Runs with CHGNet 0.3.0 in the chgnet package are used to find the strain along [100] under uniaxial stress at which the volume per atom of TiVSi4 (P2/c) equals 13.416 Å³ within 0.004 Å³. Calculations are available only at the following settings: -2, -1, 0, +1 and +2 %.

The search begins at -1 %, with a result of 13.375 Å³.

The value so far is too low. Since stretching a crystal usually gives it more volume, the next run moves to +1 %, which gives 13.419 Å³.

Here the result meets the tolerance, and the search ends.